Goal: among 12 films that contain rubidium, find one with an electron affinity of 5.0 eV (tolerance 0.1 eV). Each candidate is calculated separately in GPAW 26.7.0 at the HSE06@PBE level. All calculations start from structures relaxed with PBEsol. Known band gap values for the candidates, from earlier calculations:

| candidate | crystal structure | film | band gap (eV) |
|---|---|---|---|
| RbBSe3(010) | P2_1/c | 12.3 Å | 2.63 |
| Rb3I2Br(110) | P4/mmm | 9.1 Å | 4.24 |
| RbC2N3(010) | Pbcm | 9.8 Å | 5.57 |
| RbAuTe(001) | Pmma | 21.6 Å | 1.35 |
| Rb2S3(100) | Cmc2_1 | 7.4 Å | 2.76 |
| CsRbCl2(110) | P4/mmm | 10.1 Å | 5.82 |
| RbGeCl3(100) | P2_1/m | 16.4 Å | 4.67 |
| CsRbSiI5Br(010) | Imm2 | 11.9 Å | 1.13 |
| RbHgSe(001) | – | 7 Å, Rb at the surface | 1.53 |
| Rb4PdPtC4(010) | C2/m | 5.3 Å | 1.46 |
| RbLiF2(001) | C2/c | 11.6 Å | 7.08 |
| RbTlTe(010) | Pnma | 7.7 Å | 1.60 |

Guide for the choice: in earlier results for films that contain rubidium, a larger band gap mostly comes with a smaller electron affinity.

The first calculation, for RbGeCl3(100), gives 1.8 eV.

To bring the value up, RbAuTe(001) is chosen (band gap 1.35 eV, smaller). Result: 2.5 eV.

The result is below target. Next comes CsRbSiI5Br(010), whose band gap is smaller at 1.13 eV, and it gives 5.0 eV.

It meets the target of 5.0 eV. This is the crystal sought.